Matching a wanted substitution energy within a set of tin-doped crystals that contain platinum

Here we have 13 tin-doped crystals that contain platinum. We want one whose substitution energy is 1.34 eV, give or take 0.10 eV. The runs use r2SCAN in the unnamed plane-wave code, one candidate at a time. The change in volume per atom of every candidate is known from earlier calculations. Here they are.

\begin{tabular}{lrrr}
\hline
candidate & crystal structure & defect & change in volume (\%) \\
\hline
AgPt3 & Cu3Au type & Sn-doped, cell of 32 atoms & 0.5 \\
PtS & P4\_2/mmc & Sn-doped, cell of 32 atoms & 2.1 \\
TiPt3 & Cu3Au type & Sn-doped, cell of 32 atoms & 1.2 \\
AlPt2 & Pnma & Sn-doped, cell of 24 atoms & 2.3 \\
PtN2 & Pa-3 & Sn-doped, cell of 24 atoms & 2.3 \\
In2Pt & antifluorite & Sn-doped, cell of 24 atoms & 3.2 \\
Li2Ga4PtRh & R-3m & Sn-doped, +2\% biaxial strain in the (0001) plane, cell of 32 atoms & 0.7 \\
Al6Ni2CuPt & P3m1 & Sn-doped, cell of 30 atoms & 1.7 \\
AlCuPt2 & P4/mmm & Sn-doped, cell of 32 atoms & 1.7 \\
Al3NiCuPt & R3m & Sn-doped, cell of 24 atoms & 1.8 \\
LaGa2PtIr & Cmme & Sn-doped, cell of 30 atoms & 1.4 \\
YScPt2Bi2 & P-4m2 & Sn-doped, cell of 24 atoms & -0.5 \\
Zn3Al2Pt3 & Pm & Sn-doped, cell of 32 atoms & 2.1 \\
\hline
\end{tabular}

Earlier results for tin-doped crystals that contain platinum show a pattern. Those with a larger change in volume per atom mostly have a higher substitution energy. We use this to choose the next candidate.

1. The first candidate is Sn-doped TiPt3. Its substitution energy comes out as 2.12 eV.
2. This is too high. So we pick a crystal with a smaller change in volume per atom: Sn-doped AgPt3, with 0.5 %. It gives -1.36 eV.
3. The straight line through the last two results reaches the target at a change in volume per atom of about 1.0 %, and Sn-doped Li2Ga4PtRh (0.7 %) is closest among those left. It gives 0.32 eV.

The search is over, and it found nothing. By the results and the search rule, the change in volume per atom of the wanted crystal should be between 0.7 % and 1.2 %. No untried candidate has a value there. The best result was that of Sn-doped TiPt3, which gave 2.12 eV.